Target density: a search among crystals that contain copper

Which of these 11 crystals that contain copper has a density of 5.2 g/cm³, to within 0.3 g/cm³? We find out by calculating candidates one after another with PBE in GPAW.

Here is the known mean atomic mass for every candidate.

\begin{tabular}{lrr}
\hline
candidate & structure & mean atomic mass (u) \\
\hline
AlNiCuAu & F-43m & 86.55 \\
Ti4CuPd & P4/mmm & 60.24 \\
LiTiNiCu & P4mm & 44.26 \\
Sc3Cu2Ru & P-3m1 & 60.50 \\
Ni3Cu5 & P2/m & 61.73 \\
CuRh & CsCl type & 83.23 \\
CuCl & zinc blende & 49.50 \\
K2CuSb & Cmcm & 65.88 \\
MgCu2SnSe4 & C2/m & 73.25 \\
TaAl5CuW & P4/mmm & 70.41 \\
Ga2CoCu & Pmn2\_1 & 65.48 \\
\hline
\end{tabular}

Earlier results for crystals that contain copper show that a higher mean atomic mass mostly goes with a higher density. We use that to guide the choice. The first candidate is CuCl, and its density comes out at 4.1 g/cm³. Since the value is too low, we try Sc3Cu2Ru, which has a higher mean atomic mass of 60.50 u. Result: 5.9 g/cm³. Linear estimate from the last two results: a mean atomic mass of about 56.22 u. Among the candidates left, Ti4CuPd is closest (60.24 u) and gives 5.4 g/cm³. This crystal fits the requirement, which wraps up the search after three runs.